Locating a crystal of required minimum direct gap among crystals of four elements

The task is to find, among 13 crystals of four elements, one with a minimum direct gap of 2.18 eV ± 0.10 eV. The candidates are calculated one after another with PBEsol in the unnamed plane-wave code.

The formation energy of each candidate is known from earlier calculations and is listed below.

```
candidate    structure  formation energy (eV/atom)
Mg3Cd3SeS5        Pmm2                     -0.9784
Al3GaIn2P6        P3m1                     -0.3946
KBi4IO6         P6/mmm                     -1.1388
Cs3K2AgSb2        R-3m                     -0.4200
BaCaSO            Cmcm                     -2.3272
Zr2HfTiO8        I-42m                     -3.4095
Ba2LiReO6        Fm-3m                     -2.4616
CuAg2PS4           I-4                     -0.2406
Zn2Cd3Se2S3        R3m                     -0.6406
Li2ZrWO6          P4/m                     -2.4878
ScAl2InO6       P2_1/c                     -2.6561
LaYGa2O6         I-42m                     -2.7334
CsKAs2F12          P-1                     -2.4730
```

For crystals of four elements, earlier results suggest that a higher formation energy usually comes with a smaller minimum direct gap, so the choice follows that trend.

First, BaCaSO is calculated, with a minimum direct gap of 2.04 eV.

Since the value falls short of the target, we turn to a crystal with a lower formation energy, Ba2LiReO6 (-2.4616 eV/atom). Its result is 2.02 eV.

The result for Ba2LiReO6 moved away from the target, contrary to the rule of thumb. The formation energy is therefore not all that determines the result. The search continues. Since the value falls short of the target, we turn to a crystal with a lower formation energy, ScAl2InO6 (-2.6561 eV/atom). Its result is 2.56 eV.

Joining the last two results by a straight line gives a formation energy of about -2.5192 eV/atom for the target. Among those left, Li2ZrWO6 is closest, at -2.4878 eV/atom, and it gives 2.16 eV.

The search ends here after four runs: this crystal meets the target.